We have 10 crystals of three elements and want the one with a band gap of 1.333 eV, allowing 0.060 eV. The band gap is calculated with PBE in Quantum ESPRESSO for one candidate at a time. The structures used here come from an earlier relaxation with PBEsol.

Before starting, here is the mean atomic mass of every candidate:

```
candidate          mean atomic mass (u)
InBiH6 (P4/mmm)                    41.2
TaSbSe5 (I4mm)                     99.7
Al2AsP (Cm)                        40.0
WMoO6 (P2_1)                       47.0
Hf2TaC3 (P-3m1)                    95.7
Cs2AuBr4 (I4/mmm)                 111.8
NaBiS2 (R-3m)                      74.0
GaIn2N3 (Cm)                       56.9
TaNbN (P4/nmm)                     96.0
AlInP2 (Pmn2_1)                    50.9
```

We pick candidates with one trend in mind. In earlier results for crystals of three elements, a higher mean atomic mass mostly came with a smaller band gap. First we calculate Al2AsP and obtain 1.742 eV. Too high. Next is GaIn2N3, whose mean atomic mass is higher, at 56.9 u. Its result is 0.187 eV. A straight line through the last two results puts the target at a mean atomic mass of about 44.4 u. Of the remaining candidates, WMoO6 (47.0 u) comes nearest, and it gives 1.302 eV. This is within the tolerance, so this crystal is the one we were looking for.